### Among films that contain magnesium, a crystal with a given surface energy

One at a time, 14 films that contain magnesium are calculated with r2SCAN in VASP until one shows a surface energy of 0.29 J/m², within 0.05 J/m². The mean nearest-neighbour distance of each candidate is known from earlier calculations and is listed below.

| candidate | crystal structure | film | mean nearest-neighbour distance (Å) |
|---|---|---|---|
| MgS2(11-20) | R-3m | 9.8 Å | 2.23 |
| Mg3P2(111) | Pn-3m | 10.4 Å | 2.53 |
| Mg2Si(311) | antifluorite | 5.7 Å | 2.52 |
| MgAlB4(100) | Immm | 4.6 Å | 1.91 |
| MgZnTe2(11-20) | R3m | 6.6 Å | 2.64 |
| MgBeSe2(11-20) | P3m1 | 11.6 Å | 2.29 |
| MgZr(11-20) | R-3m | 6.1 Å | 2.94 |
| MgTe(001) | rock salt | 11.9 Å | 2.87 |
| MgCuSb(110) | half-Heusler | 6.5 Å | 2.60 |
| Sr4MgZnN4(100) | Cmmm | 5.4 Å | 2.16 |
| MgO(10-10) | wurtzite | 14.3 Å | 1.94 |
| MgF2(101) | rutile | 7.7 Å | 1.94 |
| MgTe2(110) | Pa-3 | 9.9 Å | 2.81 |
| MgZn2Te3(11-20) | P3m1 | 6.5 Å | 2.63 |

For films that contain magnesium, earlier results indicate that the surface energy is mostly lower where the mean nearest-neighbour distance is larger. The search uses this as a guide.

The first candidate is MgZn2Te3(11-20), and its surface energy comes out as 0.35 J/m².

Since the result is too high, the next candidate has a larger mean nearest-neighbour distance. This is MgZnTe2(11-20), at 2.64 Å, and it gives 0.36 J/m².

For MgZnTe2(11-20), the result moved away from the target, against the rule of thumb, so the mean nearest-neighbour distance is evidently not all that counts. The search goes on. Next, because the value is too high, comes MgTe2(110), whose mean nearest-neighbour distance of 2.81 Å is larger. Its result is 0.46 J/m².

Contrary to the rule of thumb, MgTe2(110) moved the result away from the target. The mean nearest-neighbour distance therefore does not decide everything, and the search continues. With the result above the target, MgTe(001) is chosen for its larger mean nearest-neighbour distance of 2.87 Å. It gives 0.27 J/m².

Since this is within the tolerance of the target value, this crystal is the one that was looked for, found after four runs.